Value of biaxial strain in the (0001) plane giving a required density for AlGa2PN2 (P3m1)

The density of AlGa2PN2 (P3m1) is to reach 4.617 g/cm³, within 0.009 g/cm³, by choice of the biaxial strain in the (0001) plane. Runs use PET-MAD-S 1.6 in UPET 0.3.1. Runs are possible only at the following settings: -1.5, -0.75, 0, +0.75 and +1.5 %.

First run at 0 %: 4.574 g/cm³. So far the result is too low, and because stretching a crystal usually lowers its density, the search moves to −0.75 %: 4.619 g/cm³.

This meets the target within the tolerance. The search ends after two runs. Interpolation between the runs puts exactly 4.617 g/cm³ at about −0.717 %.